## Biaxial strain in the (001) plane as a control parameter for the in-plane stress of MgScS2I (I-4m2)

For MgScS2I (I-4m2), the biaxial strain in the (001) plane is sought at which the in-plane stress comes to −0.833 GPa, with a tolerance of 0.080 GPa. Each run is a PBEsol calculation in Quantum ESPRESSO. Calculations are available only at -1.5, -0.75, +0.75 and +1.5 %.

The initial run is made at +0.75 % and gives 0.384 GPa. So far the value is too high. It is known that more stretching needs more tensile stress. The next run accordingly used −1.5 % and obtained −0.857 GPa. The value falls within the tolerance, which ends the search after two runs.